Transverse strain of AlCuAg (P3m1) as a function of strain along [0001] under uniaxial stress

Sought here is the strain along [0001] under uniaxial stress at which AlCuAg (P3m1) attains a transverse strain of 0.38 %, within 0.07 %, as calculated with PBEsol in GPAW 26.7.0. Only the following settings are available for the runs: -2.4, -1.2, +1.2 and +2.4 %.

The first run, at +1.2 %, gives -0.34 %.

So far the value is too low. Since a crystal that is stretched in one direction usually shrinks across it, the next setting lies on the side that corrects this, and -1.2 % gives 0.38 %. This lies within the tolerance, and the search ends here.